Finding a crystal with a set mean nearest-neighbour distance among crystals that contain cadmium

We search 13 crystals that contain cadmium for a mean nearest-neighbour distance of 2.08 Å, within 0.03 Å, running LDA in CP2K 2026.2 for one candidate at a time.

The mean atomic masses of all candidates are available beforehand and listed here:

| candidate | structure | mean atomic mass (u) |
|---|---|---|
| YCd | CsCl type | 101 |
| Cd4Se3S | Pm-3m | 90 |
| ZnCd2S3 | I-4m2 | 64 |
| CdSnO3 | R-3 | 56 |
| ZnCdSnO4 | Imma | 51 |
| Zn6CdTe4Se3 | R3m | 89 |
| CdTe | R3m | 120 |
| CdHg4Te4Se | R-3m | 150 |
| CdSnO3 | Cm | 56 |
| MgZn2CdTe4 | Cm | 97 |
| Cd2HgS3 | Imm2 | 87 |
| MgCdHgTe3 | P3m1 | 120 |
| Cd2SeS | P4/mmm | 84 |

Earlier results for crystals that contain cadmium show that those with a higher mean atomic mass mostly have a larger mean nearest-neighbour distance. We use this to guide the choice.

The first candidate is CdTe, with a mean nearest-neighbour distance of 2.79 Å. The last value is too high. A lower mean atomic mass points to ZnCd2S3, at 64 u, which gives 2.41 Å. That result is too high, so a crystal with a lower mean atomic mass comes next: ZnCdSnO4, whose mean atomic mass is 51 u. It gives 2.04 Å. That's too low, so next is a crystal with a higher mean atomic mass: CdSnO3 (R-3), at 56 u. It gives 2.06 Å. This crystal meets the target, and the search ends after four runs.